## Locating the share of Zr replaced by Hf at which ZrC (rock salt) reached the desired Debye temperature

For ZrC (rock salt), the aim was to find the share of Zr replaced by Hf at which the Debye temperature came to 605 K, to within 8 K. This was done by calculations with PBEsol, using VASP 6.6.1. Only the settings 0, 25, 50, 75 and 100 % were open to calculation.

The first run, at 25 %, gave 653 K. The value was too high. Since one run alone did not indicate the direction, a second one followed at 75 %, giving 578 K.

By a linear estimate through the last two points, the target lay at about 57 %. At 50 %, the nearest setting that could be used, the result was 610 K. This lay within the tolerance of the target, and the search ended there after three runs.